**Finding the share of Ba replaced by Sr that gives BaSnO2 (P2_1/c) the lattice parameter c we want**

We run SevenNet with SevenNet-l3i5+D3(BJ) on BaSnO2 (P2_1/c) and change the share of Ba replaced by Sr until the lattice parameter c lands on 5.427 Å, within 0.020 Å. The settings we can actually compute are 0, 25, 50, 75 and 100 %, and that is the full list.

Our first try is at 100 %, and it comes out at 5.148 Å.

Starting at an end of the range, we get a value that is too low. That leaves one direction to search in. 50 % comes next and gives 5.327 Å.

If we draw a straight line through the last two points, it reaches the target near 22 %. We run the closest available setting, 25 %, and get 5.416 Å.

This one lands close enough to 5.427 Å, inside the tolerance, and the search ends.